Here we search for the strain along [010] under uniaxial stress that gives Co2Ni3Si10 (Immm) a volume per atom of 12.739 Å³, within 0.004 Å³, using PBEsol in VASP 6.6.1. Only the settings 0, +0.8, +1.6 and +2.4 % are available for runs.

At +2.4 %, the first result is 12.768 Å³.

The value is too high. Since stretching a crystal usually gives it more volume, the next setting to try is +1.6 %, which gives 12.741 Å³. That is close enough to the target of 12.739 Å³, and we are done after two runs.